## Finding the biaxial strain in the (010) plane that gives AlAgO2 (Pna2_1) a chosen density

The question now is at which biaxial strain in the (010) plane the density of AlAgO2 (Pna2_1) reaches 5.163 g/cm³, to within 0.010 g/cm³. I answer it with MACE-MPA-0 calculations in MACE. I can only run the calculation at -2.4, -1.2, 0, +1.2 and +2.4 %, so I will restrict the search to these settings.

To start, I take 0 % and get 5.218 g/cm³. So far the result is too high, and I know that stretching a crystal usually lowers its density. That points me to +2.4 %. It gives 5.105 g/cm³. The linear estimate from the last two runs is about +1.2 %. The nearest setting I can use is +1.2 %, and there I obtain 5.162 g/cm³. The result lies within the tolerance of the target, so I am done after three runs.

For reference, here are all of these runs in the order I carried them out.

| strain (%) | density (g/cm³) |
|---|---|
| 0 | 5.218 |
| 2.4 | 5.105 |
| 1.2 | 5.162 |